Target: a minimum direct gap of 3.940 eV for LaAlO3 (R-3c), with a tolerance of 0.007 eV. The setting to vary is the pressure, and the calculations use PBEsol in FLEUR MaX-R8.1. The settings available for the runs are 0, 3, 6 and 12 GPa, and no others.

First setting: 0 GPa. Result: 3.973 eV. The value from the first run, made at the extreme setting, is too high. With only one direction left, we take 6 GPa next. The result is 3.907 eV.

A straight line through the last two runs reaches the target at about 3.0 GPa. The nearest available setting is 3 GPa, which gives 3.940 eV. The result matches the target within the tolerance, so we stop here.